Aim: among 11 crystals that contain gallium, find one with a minimum direct gap of 0.265 eV, within 0.050 eV. Candidates are calculated one by one with PBE+D3 in GPAW. The mean nearest-neighbour distance of every candidate is known from earlier calculations and listed below.

| candidate | structure | mean nearest-neighbour distance (Å) |
|---|---|---|
| Ga3As2P | Imm2 | 2.4196 |
| GaAlAs2 | P-4m2 | 2.4709 |
| GaIn3TeSe3 | P3m1 | 2.6516 |
| GaCuCl4 | P2/m | 2.4092 |
| AlGa2InP4 | P-4m2 | 2.4075 |
| AlGa4P5 | Imm2 | 2.3795 |
| Ga2SeS | P3m1 | 2.4228 |
| GaS | P6_3mc | 2.3609 |
| Ga2AsP | P3m1 | 2.4143 |
| GaS | P6_3/mmc | 2.3604 |
| AlGa2As3 | P3m1 | 2.4735 |

Earlier results for crystals that contain gallium show that a larger mean nearest-neighbour distance mostly goes with a smaller minimum direct gap, which guides the choice.

Starting with GaAlAs2, the calculated minimum direct gap is 0.975 eV.

The result is too high. Next comes GaIn3TeSe3, whose mean nearest-neighbour distance is larger (2.6516 Å). It gives 0.174 eV.

To go up, the next choice is AlGa2As3, whose mean nearest-neighbour distance of 2.4735 Å is smaller. It gives 0.654 eV.

Outcome: none. By the search rule and the results so far, the mean nearest-neighbour distance should lie between 2.4735 Å and 2.6516 Å. No remaining candidate has a mean nearest-neighbour distance in that interval. The nearest value came from GaIn3TeSe3 (0.174 eV).